The question here is which pressure gives CsPbI3 (cubic perovskite) a minimum direct gap of 0.84 eV, within 0.05 eV. It is answered by a series of G0W0@PBE calculations in ABINIT. Structural relaxation was done separately, with LDA, before the properties were calculated. Calculations are available only at the settings 0, 2, 4 and 6 GPa.

At 0 GPa, the first calculation yields 1.61 eV. First run: extreme setting, value too high. Only the settings on one side remain, so 2 GPa comes next. Result: 1.19 eV.

A linear estimate from the last two results places the target near 3.7 GPa. The closest setting that can be used is 4 GPa, and it yields 0.87 eV. This meets the target of 0.84 eV within the tolerance, and the search concludes after three runs.